For GaInN2 (R3m), the aim is a volume per atom of 14.08 Å³, within 0.02 Å³. The question is what strain along [0001] under uniaxial stress gets there, and MACE-MPA-0 calculations in MACE 0.3.16 answer it. Here the choice is restricted: a run can be set up at -1.5, 0, +1.5 and +3 %, but nowhere else.

To begin with, a calculation at 0 % yields 13.85 Å³.

It is well established that stretching a crystal usually gives it more volume. Given that the current value is too low, +3 % is the natural next choice, and it yields 14.08 Å³. With that, the target of 14.08 Å³ is met within the tolerance after two runs.